I search 12 films that contain nitrogen for an electron affinity of 4.287 eV, within 0.070 eV. Each candidate gets its own r2SCAN+D3(BJ) calculation in the unnamed code.

The band gap of each candidate is known from earlier calculations and appears in the table below.

| candidate | crystal structure | film | band gap (eV) |
|---|---|---|---|
| Al2GaInN4(100) | I-4 | 11.3 Å | 0.625 |
| La4S3N2(100) | Pnnm | 10.2 Å | 1.269 |
| Si3N4(0001) | P6_3/m | 4.4 Å | 1.690 |
| Si6Sb2N4O3(010) | – | 8 Å, Sb at the surface | 1.733 |
| ScInN2(11-20) | R-3m | 14.8 Å | 0.818 |
| MgGeN2(11-20) | P3m1 | 4.9 Å | 1.222 |
| Ga2InN3(110) | – | 10 Å, In at the surface | 0.444 |
| Si2N2O(010) | – | 8 Å, N at the surface | 3.584 |
| NaScZn4N4(100) | P2/m | 5.8 Å | 1.066 |
| H4NF(10-10) | P6_3mc | 3.8 Å | 6.466 |
| MgZn2N2(11-20) | P-3m1 | 6.6 Å | 1.021 |
| Si6As2N4O3(010) | – | 8 Å, As at the surface | 1.308 |

For films that contain nitrogen, earlier results show the electron affinity mostly falling as the band gap rises. I use this to pick the next candidate.

1. I start with Si2N2O(010), which gives 3.172 eV.
2. The value is too low. Next is Si6Sb2N4O3(010), with a smaller band gap of 1.733 eV, and it gives 2.668 eV.
3. Against the rule of thumb, Si6Sb2N4O3(010) takes me further from the target. Clearly more than the band gap matters. Since the result lies below the target, I pick Ga2InN3(110), whose band gap is smaller at 0.444 eV. It gives 4.319 eV.

It falls within the tolerance, so this crystal is the one, found after three runs.